# Finding the biaxial strain in the (001) plane at which AgGaS2 (I-42d) reaches a chosen in-plane stress

This part asks at which biaxial strain in the (001) plane the in-plane stress of AgGaS2 (I-42d) comes to −0.7 GPa, with a tolerance of 0.1 GPa. To answer this, calculations were run with PBE in VASP 6.6.1. No settings other than -2, -1, +1 and +2 % can be used in the calculations.

The search starts at +1 %, where the result is 0.6 GPa. At this stage the value is too high. Since more stretching needs more tensile stress, the search moved to −2 %, and the calculation there gave −1.3 GPa. Drawing a straight line through the last two results puts the target at about −1.1 %. The closest available setting is −1 %, and there the value is −0.6 GPa. This meets the target of −0.7 GPa within the tolerance, and the search ends.